### Data on Al3InAs4 (P-43m): pressure and the resulting mean nearest-neighbour distance

The mean nearest-neighbour distance of Al3InAs4 (P-43m) is to be brought to 2.43 Å, within 0.01 Å, by adjusting the pressure. Each setting is calculated with r2SCAN using the unnamed code. Calculations are available only at the following settings: 0, 1.5, 3 and 6 GPa.

At 0 GPa, the first run yields 2.49 Å.
It is known that pressure usually brings the atoms closer together. With the current value too high, the next run therefore uses 3 GPa and returns 2.45 Å.
The step was in the right direction but fell short. A run further on, at 6 GPa, yields 2.43 Å.
As this falls within the tolerance, the search is complete.